### Target volume per atom of Fe3Ni4 (C2/m): determination of the biaxial strain in the (100) plane

At which biaxial strain in the (100) plane does the volume per atom of Fe3Ni4 (C2/m) reach 10.40 Å³, within 0.04 Å³? Calculations with PET-OMat-S in UPET answer this. The choice of setting is restricted to -3, -2, -1 and 0 %.

At −2 %, the first result is 10.92 Å³. So far the value is too high, and stretching a crystal usually gives it more volume. This points to −3 %, which gives 10.40 Å³. The target 10.40 Å³ is met within the tolerance, which ends the search after two runs.